Among 9 crystals of four elements, one with a band gap of 2.069 eV, within 0.060 eV, was sought. The band gap was calculated for one candidate at a time with GPAW at the PBE0@PBE level. Prior to these calculations, the structures were relaxed with r2SCAN+D3(BJ). For all candidates, the mean atomic mass was known beforehand. The values are given below.

| candidate | structure | mean atomic mass (u) |
|---|---|---|
| Ga3In3TeSe5 | Cm | 89.67 |
| Al8Te3Se3S2 | Pm | 56.23 |
| Pt2SnSe3S3 | P3m1 | 93.55 |
| Ga8TeSe6S | Cm | 74.45 |
| BiSbTe2Se | Cm | 132.98 |
| Ga2In6Te3Se5 | Pm | 100.38 |
| Mg3Bi2S2Cl8 | C2/m | 55.91 |
| SbAsS2I2 | Pmc2_1 | 85.77 |
| BiSb3Te3Se3 | Cm | 119.40 |

For crystals of four elements, it was found earlier that the band gap is mostly smaller where the mean atomic mass is higher. This trend is used in selecting candidates. The calculations began with Mg3Bi2S2Cl8, whose band gap came out as 3.711 eV. A result above the target was obtained, so BiSb3Te3Se3 was selected, having a higher mean atomic mass of 119.40 u. The calculation gave 0.783 eV. Drawing a straight line through the previous two results pointed to a mean atomic mass of about 91.51 u. Among those left, Ga3In3TeSe5 (89.67 u) was closest. Its result was 1.833 eV. A linear estimate from the last two results placed the target at a mean atomic mass of about 82.99 u. The nearest candidate left was SbAsS2I2 (85.77 u), which gave 2.800 eV. The search was stopped after four runs. As follows from the results collected and the rule applied, the wanted crystal should have a mean atomic mass between 85.77 u and 89.67 u. No candidate in this interval remains to be tried. Of the values obtained, 1.833 eV for Ga3In3TeSe5 came closest to 2.069 eV.